Which of 12 films that contain selenium has an electron affinity of 4.017 eV, within 0.040 eV? To find out, the electron affinity is calculated with LDA in SIESTA, one candidate at a time. These calculations start from structures that had already been relaxed with r2SCAN. From earlier calculations, the band gap of each candidate is already known:

```
candidate,crystal structure,film,band gap (eV)
Ge4SnTe4Se(11-20),R3m,4.2 Å,0.9
Sr2SeS(110),P4/mmm,6.2 Å,2.7
Mg3HgSe2S2(11-20),P3m1,10.4 Å,1.9
Zn2CdHg3Se3S3(10-10),P31m,12.4 Å,1.1
IrSnSe(100),P2_1/c,11.8 Å,0.2
Ga2SeS(110),Pmn2_1,10.4 Å,1.4
Cd2Pb3Se5(010),C2/m,9.0 Å,0.9
Pb4TeSeS2(100),C2/m,14.0 Å,1.2
Li3AlGa2Se3S3(010),Cm,11.0 Å,2.0
ZnCdSeS(010),Pmc2_1,7.0 Å,1.9
Mg2SeS(110),P4/mmm,8.0 Å,2.1
Cd5Se2S3(100),I-4m2,8.4 Å,1.5
```

Earlier results for films that contain selenium show that those with a larger band gap mostly have a smaller electron affinity. This guides the choice of the next candidate.

1. Calculated first, Sr2SeS(110) yields an electron affinity of 1.718 eV.
2. Since the result is too low, the search turns to Ge4SnTe4Se(11-20), whose band gap is smaller at 0.9 eV. Its result is 4.121 eV.
3. The result lies above the target. We move to a crystal with a larger band gap, Zn2CdHg3Se3S3(10-10) (1.1 eV), and get 4.580 eV.
4. Against the rule of thumb, Zn2CdHg3Se3S3(10-10) takes us further from the target. The band gap is evidently not the only thing that counts, and the search continues. Since the result is too high, the search turns to Cd5Se2S3(100), whose band gap is larger at 1.5 eV. Its result is 4.530 eV.
5. That is too high, so the next candidate should have a larger band gap: Li3AlGa2Se3S3(010), at 2.0 eV. It gives 3.739 eV.
6. The result is too low. Aiming higher, we pick a candidate with a smaller band gap, namely Mg3HgSe2S2(11-20) with 1.9 eV, and obtain 4.022 eV.

This crystal meets the target, and the search stops here.